The question was which of 13 crystals that contain indium had a maximum atomic spin moment of 2.93 μB, within 0.20 μB. The maximum atomic spin moment was calculated for one candidate at a time with PBE+U in VASP.

The following table lists the volume per atom of every candidate, as obtained in earlier calculations.

| candidate | structure | volume per atom (Å³) |
|---|---|---|
| VCr2InO8 | C2/m | 16.1 |
| Eu12InCo6 | Im-3 | 30.6 |
| V2Mn3In3O14 | P31m | 14.2 |
| LiInCoF6 | P321 | 12.4 |
| SrInFeF7 | C2/c | 14.1 |
| Ba4In2Ni2O9 | Fmmm | 17.1 |
| Eu3In7Ni2 | Cmmm | 25.9 |
| EuIn4Au | Cmcm | 26.2 |
| GdInCu5 | Pnma | 16.0 |
| Ba2GdInTl10 | Immm | 32.4 |
| MnInO2 | Pna2_1 | 15.9 |
| Ba2In2CoO6 | Cm | 16.5 |
| MnInTl4F9 | Pmc2_1 | 18.5 |

The search was guided by a trend seen earlier for crystals that contain indium: where the volume per atom was larger, the maximum atomic spin moment was mostly larger as well.

The search began with Ba2GdInTl10, which gave 7.02 μB. Since the value exceeded the target, the next candidate was MnInTl4F9, with a smaller volume per atom of 18.5 Å³. Its result was 4.67 μB. Too high. The search moved to a smaller volume per atom and chose LiInCoF6, at 12.4 Å³, which gave 2.81 μB. This crystal matched the target of 2.93 μB, and the search was ended after three runs.